Calculations with r2SCAN in VASP are used to identify the biaxial strain in the (10-10) plane that brings the mean nearest-neighbour distance of SiGe (P-6m2) to 2.327 Å, within 0.003 Å. Only the settings -3.6, -2.4, -1.2 and 0 % are accessible to calculation.

The starting point is 0 %, which gives 2.380 Å. The result so far is too high. The relation that stretching a crystal usually moves its atoms apart determines the side on which the search continues, and the calculation at −2.4 % yields 2.344 Å.

A linear estimate based on the last two results places the target near −3.5 %. The run is therefore made at −3.6 %, the closest available setting, and yields 2.327 Å. This agrees with the target within the tolerance, so no further calculation is required.